### Screening crystals that contain zinc by Grüneisen parameter

The question: which of 8 crystals that contain zinc has a Grüneisen parameter of 2.1, within 0.1? The Grüneisen parameter is calculated with PET-OMAD-S in UPET, for one candidate at a time.

From earlier calculations we have the Debye temperature of all candidates. The table lists them.

| candidate | elastic Debye temperature (K) |
|---|---|
| Na4MgZn3As4 (I-42m) | 277.3 |
| Zn2TeSe (R3m) | 237.9 |
| CdZnS2 (R3m) | 272.1 |
| MgZn2S3 (P3m1) | 336.5 |
| ZnCd2HgTe4 (P-4m2) | 161.1 |
| ZnNiCu2 (P4/mmm) | 395.2 |
| MgZnSe2 (Cm) | 241.0 |
| ZrZnIr2 (Heusler) | 292.8 |

We use a rule from earlier results for crystals that contain zinc. A higher Debye temperature usually comes with a larger Grüneisen parameter. This guides the choice.

1. Our first choice is CdZnS2. The calculation gives 0.6.
2. Too low. The next candidate should have a higher Debye temperature. We take ZnNiCu2 (395.2 K), which gives 2.0.

That is the crystal we wanted. It took two runs.